**Minimum direct gap among crystals that contain gallium**

We search 13 crystals that contain gallium for a minimum direct gap of 0.63 eV, within 0.05 eV, calculating one candidate at a time with LDA in SIESTA. The geometries were taken from an earlier relaxation with PBE.

The known mean atomic mass of the candidates is as follows.

| candidate | mean atomic mass (u) |
|---|---|
| Al2Ga3In3P8 (P3m1) | 53.46 |
| GaInN2 (Pmn2_1) | 53.14 |
| Ga3AlN4 (C2/m) | 36.52 |
| AlGaIn2O6 (Cm) | 42.23 |
| Al2Ga3In3N8 (P3m1) | 44.98 |
| Al2GaBN4 (Cm) | 23.82 |
| AlGaSbP (R3m) | 62.36 |
| ScGa2InO6 (Cm) | 39.52 |
| AlGaIn2P4 (R3m) | 56.28 |
| Al3Ga2Sb4As (Imm2) | 78.24 |
| GaAlAs2 (P-4m2) | 61.64 |
| AlGa3InP5 (R3m) | 50.58 |
| Y2GaN3 (P3m1) | 48.26 |

Earlier results for crystals that contain gallium show that those with a higher mean atomic mass mostly have a smaller minimum direct gap. This trend guides the choice of candidates.

For the first candidate, AlGaIn2O6, the minimum direct gap comes out as 1.21 eV. The result exceeds the target. The next candidate therefore has a higher mean atomic mass: GaInN2 (53.14 u), which gives 0.38 eV. A straight line through the last two results puts the target at a mean atomic mass of about 49.85 u. Of the remaining candidates, AlGa3InP5 comes nearest (50.58 u) and gives 1.05 eV. After three runs, the search was closed without finding the sought crystal. The results indicate that a match requires mean atomic mass from 50.58 u to 53.14 u. None of the candidates not yet computed lies within these bounds. The best result was 0.38 eV, obtained for GaInN2.